Using optB86b-vdW in VASP, I searched for the biaxial strain in the (001) plane that gives TiN (rock salt) a Fermi velocity of 6.97 ×10⁵ m/s, within 0.04 ×10⁵ m/s. The available settings are -3, -1.5, 0, +1.5 and +3 %, and I have no runs between them.

My first run is at +1.5 % and yields 6.84 ×10⁵ m/s.

Too low so far. Since a single run does not fix the direction, I run at −1.5 % as well and get 7.22 ×10⁵ m/s.

From a straight line through the last two points, the target should lie at about +0.5 %. The closest setting I can use is 0 %, and it gives 7.05 ×10⁵ m/s.

None of the available settings gives a result within the tolerance. The target of 6.97 ×10⁵ m/s sits between the values for 0 % and +1.5 %, which are neighbours. Of the two, 0 % is closer, at 7.05 ×10⁵ m/s. Drawing a straight line between them, I estimate the target at about +0.6 %.